A crystal with a minimum direct gap of 1.37 eV, to within 0.20 eV, is to be found among 13 crystals that contain aluminium. Each candidate is calculated in turn with HSE06@PBE in GPAW. The structures used here were obtained beforehand by relaxation with PBE.

Known values of the mean atomic mass for the candidates are given in the following table.

\begin{tabular}{lr}
\hline
candidate & mean atomic mass (u) \\
\hline
Al6Sb2As3P (P3m1) & 55 \\
Al3Ga3In2N8 (Pm) & 39 \\
Al3Sb2As (P-4m2) & 67 \\
Al3InN4 (Pm) & 31 \\
LaAlO3 (Imma) & 43 \\
AlH3O3 (P2\_12\_12\_1) & 11 \\
AlIn2As3 (I-4m2) & 80 \\
AlGa2BN4 (Cm) & 29 \\
LuAlO3 (P6\_3/mmc) & 50 \\
Al4Sb3As (Amm2) & 69 \\
HfAl2GeO6 (P4/mmm) & 40 \\
LuAl3O6 (R3) & 35 \\
AlGa2In2N5 (C222\_1) & 47 \\
\hline
\end{tabular}

For crystals that contain aluminium, earlier results indicate that the minimum direct gap mostly falls as the mean atomic mass rises. Candidates were therefore chosen on this basis. For the first candidate, LaAlO3, a value of 5.67 eV is found. The last value lies above the target. Moving to a higher mean atomic mass, AlIn2As3 (80 u) is calculated, and 0.77 eV is obtained. A straight line through the last two results puts the target at a mean atomic mass of about 75 u. Of the remaining candidates, Al4Sb3As comes closest with 69 u, and it gives 1.00 eV. A straight line through the last two results puts the target at a mean atomic mass of about 51 u. Of the remaining candidates, LuAlO3 comes closest (50 u), and it gives 5.74 eV. The straight line through the two latest results indicates a mean atomic mass of about 68 u. Among those left, Al3Sb2As, at 67 u, is nearest. It yields 1.38 eV. The target of 1.37 eV is matched within the tolerance by this crystal, and the search was closed after five runs.